This section determines the pressure at which the density of InSi (I-4m2) reaches 5.799 g/cm³, within 0.008 g/cm³. The question is answered by calculations with PBEsol in VASP. Results can be obtained at 0, 0.5, 1, 1.5 and 2 GPa, and at no other settings.

An initial calculation at 2 GPa yields 5.911 g/cm³. It is known that pressure raises the density. As the value at this stage is too high, the search proceeds to 1.5 GPa, which gives 5.873 g/cm³. A straight line fitted to the last two values meets the target at approximately 0.53 GPa. The run at 0.5 GPa, the setting closest to this estimate, returns 5.794 g/cm³. This agrees with the target within the tolerance, so no further calculation is required.

All of the runs are collected below, in the sequence in which they were made.

```json
[
  {"pressure (GPa)": 2, "density (g/cm³)": 5.911},
  {"pressure (GPa)": 1.5, "density (g/cm³)": 5.873},
  {"pressure (GPa)": 0.5, "density (g/cm³)": 5.794}
]
```